Finding the pressure that gives MgAl2SnO6 (R32) the wanted mean nearest-neighbour distance

The goal is a mean nearest-neighbour distance of 1.891 Å for MgAl2SnO6 (R32), within 0.002 Å. We vary the pressure and calculate each setting with r2SCAN in VASP 6.6.1. Only 0, 4, 8 and 12 GPa are available as settings for the runs.

We begin with 0 GPa, which gives 1.907 Å. So far the result is too high. We know that pressure usually brings the atoms closer together, so the next run uses 4 GPa and gives 1.896 Å. The direction is right but the step falls short. A run at 8 GPa gives 1.885 Å. Our runs at 4 GPa and 8 GPa enclose 1.891 Å, but both miss it by more than the tolerance, and no setting lies between them. We therefore report 4 GPa as the closest, with 1.896 Å. A linear estimate places 1.891 Å at about 5.8 GPa.